The task was to find the share of Sn replaced by Si at which the lattice parameter a of YMn6Ge2Sn4 (P6/mmm) reached 5.100 Å, within 0.020 Å. This was answered with calculations using MACE-MPA-0 in MACE 0.3.16. Runs were limited to 0, 25, 50, 75 and 100 %, and the answer was sought among these settings only.

At 25 %, the first calculation gave 5.332 Å.

The value was above the target. Since a single run gave no direction, we tried 0 % next, which gave 5.401 Å.

Because the last step went the wrong way, we ran the calculation at 50 % on the other side and obtained 5.227 Å.

The last two runs, joined by a straight line, pointed to about 86 %. The next run was therefore made at 75 %, the nearest available setting, and gave 5.145 Å.

A linear estimate from the last two runs put the target at about 89 %, so we ran at 100 %, the closest setting available. It gave 5.069 Å.

Both 75 % and 100 % were run, and their results bracketed 5.100 Å without either falling inside the tolerance. The nearer one was 100 %, which gave 5.069 Å. Joining the two results by a straight line suggested that the target would be met at about 90 %.